**Searching crystals that contain indium for a crystal with a chosen band gap**

Which of 9 crystals that contain indium has a band gap of 2.1 eV, within 0.1 eV? To find out, the band gap is calculated with RPBE in SIESTA, one candidate at a time.

Earlier calculations already provide the volume per atom of each candidate, listed in the table below.

| candidate | volume per atom (Å³) |
|---|---|
| In4Sb3As (P-43m) | 36.213 |
| In3As2P (Imm2) | 29.851 |
| GaIn2As2N (P3m1) | 24.108 |
| AlIn3N4 (Pmm2) | 15.017 |
| Al3InO6 (R3) | 9.925 |
| AlInP2 (P-4m2) | 24.116 |
| In3As2P (P3m1) | 29.885 |
| AlInO3 (R32) | 11.262 |
| ScInO3 (R32) | 13.043 |

In earlier calculations on crystals that contain indium, a larger volume per atom has mostly been accompanied by a smaller band gap, which gives the search a sensible direction.

For In3As2P (P3m1), the first crystal tried, the result is 0.0 eV. That is too low, so the next candidate should have a smaller volume per atom: AlIn3N4, with 15.017 Å³. It gives 0.3 eV. The value lies below the target. A smaller volume per atom is needed, and Al3InO6, with 9.925 Å³, gives 3.3 eV. A linear estimate places the target at a volume per atom of around 11.962 Å³, so the next candidate is AlInO3, whose volume per atom is 11.262 Å³. It gives 2.1 eV. This result is close enough to the target of 2.1 eV, which makes this crystal the one sought.